### Finding the biaxial strain in the (0001) plane that sets the density of Sn4SeS7 (P3m1)

At which biaxial strain in the (0001) plane does the density of Sn4SeS7 (P3m1) reach 4.503 g/cm³, within 0.010 g/cm³? PET-MAD-S 1.6+D3(BJ) calculations in UPET 0.3.1 are used to find out. Runs are available only at -1.2, 0, +1.2 and +2.4 %.

Run 1 at 0 %: 4.631 g/cm³. Because stretching a crystal usually lowers its density, a value that is too high calls for a move toward +2.4 %. That run gives 4.503 g/cm³. The search is complete after two runs, since this value is within the tolerance.